Which of the 11 crystals of space group R-3c reaches a shear modulus of 29 GPa, within 3 GPa? We answer this by calculating candidates one at a time with MACE-MPA-0 in MACE.

Earlier calculations already give the formation energy for every candidate. These values are collected here.

| candidate | formation energy (eV/atom) |
|---|---|
| Sc2O3 | -3.668 |
| CdGeO3 | -1.477 |
| Al2O3 | -3.169 |
| MgOsO3 | -1.602 |
| Al5Cu | 0.001 |
| LuScO3 | -3.553 |
| NbCuO3 | -1.946 |
| In2O3 | -1.724 |
| ZnSiO3 | -2.053 |
| TaCu5 | 0.159 |
| AlGaSe3 | -0.536 |

Earlier results for crystals of space group R-3c show that those with a higher formation energy mostly have a lower shear modulus. We use this to guide the choice of candidates. We started with Al5Cu, which gives 18 GPa. Since the value is too low, we picked AlGaSe3, which has a lower formation energy of -0.536 eV/atom. The result is 19 GPa. The result is below the target, which points to a crystal with a lower formation energy. Next is CdGeO3 (-1.477 eV/atom), giving 79 GPa. The search has ended without a match. Taken together, the results so far and the rule that guided the search place the wanted crystal at formation energy between -1.477 eV/atom and -0.536 eV/atom, but none of the untried candidates falls in that range. The nearest result came from AlGaSe3, at 19 GPa.